Calculations with rSCAN in VASP 6.6.1 were used to find which of 12 crystals that contain lithium has a band gap of 0.864 eV, within 0.200 eV. We calculated one candidate at a time. Before these calculations, the structures were relaxed with r2SCAN, which is a different method.

Each candidate is listed below with its known mean atomic mass.

| candidate | structure | mean atomic mass (u) |
|---|---|---|
| Li3TaO4 | Pmn2_1 | 33 |
| LiInO | P4/mmm | 46 |
| LiAu3 | I4/mmm | 149 |
| Li6VBr2Cl6 | Fm-3m | 31 |
| LiNbO3 | R3c | 30 |
| LiGa2Ir | Heusler | 85 |
| LiTaS2 | P6_3/mmc | 63 |
| Li7VAs4 | C2/c | 33 |
| Li7Mn4RhO12 | C2 | 23 |
| LiIn3 | P6_3/mmc | 88 |
| Li6VBr7Cl | I4mm | 46 |
| LiCd3 | P6_3/mmc | 86 |

The search is guided by a trend seen in earlier results for crystals that contain lithium. In these, a higher mean atomic mass is mostly accompanied by a smaller band gap.

1. For the first candidate, LiCd3, the band gap came out as 0.000 eV.
2. To raise the result, the next candidate needed a lower mean atomic mass. LiTaS2, with 63 u, gave 0.875 eV.

It is therefore the crystal that was looked for. The search required two runs.